### Finding the biaxial strain in the (0001) plane at which MoS2 (P6_3/mmc) reaches a set band gap

Goal: the biaxial strain in the (0001) plane at which the band gap of MoS2 (P6_3/mmc) reaches 0.648 eV, within 0.004 eV. Calculations use LDA in SIESTA 5.4.2. The available settings are -1, 0, +1 and +2 %. No others can be run.

The search starts at -1 %, which gives 0.721 eV. An extreme setting was used for the first run. The value it gave was too high. The search can only move one way from there. +1 % came next. It gave 0.658 eV. The value moved toward the target but did not reach it. +2 %, further on, gives 0.636 eV. The target of 0.648 eV is not met by any setting. It lies between the results for +1 % and +2 %. Both miss the tolerance. +1 % gives the closest value, 0.658 eV. Interpolation suggests about +1.5 %.